The maximum atomic spin moment of crystals that contain platinum and the search for a specified value

Calculations with PBE, performed in CP2K for one candidate at a time, are used to find which of 12 crystals that contain platinum has a maximum atomic spin moment of 4.22 μB to within 0.10 μB. For each candidate, the volume per atom is available from earlier calculations. The values are as follows.

```
candidate,volume per atom (Å³)
Co2PdPt (C2/m),13.586
MnGaPt2 (Heusler),15.178
MnPtSb (half-Heusler),20.612
VPt3 (Cu3Au type),15.109
NiPt (P4/mmm),13.411
CoNi2Pt (C2/m),12.404
NiPt (P-3m1),13.765
GaFeNiPt (F-43m),13.557
FePt (P4/mmm),14.117
FePtB (Fmmm),11.177
MnFe2Pt (I4/mmm),13.549
MnPt3 (Cu3Au type),15.191
```

Since earlier results for crystals that contain platinum show a larger maximum atomic spin moment mostly where the volume per atom is larger, the candidates are chosen with this in view.

FePtB is calculated first. Its maximum atomic spin moment is 2.67 μB.

The value is below the target. A larger volume per atom is therefore sought, and FePt (14.117 Å³) is calculated next, giving 3.15 μB.

This is too low, so a crystal with a larger volume per atom is taken next. The choice is MnGaPt2, with a volume per atom of 15.178 Å³, and it gives 4.20 μB.

The search among the crystals is therefore complete, with this crystal meeting the target of 4.22 μB.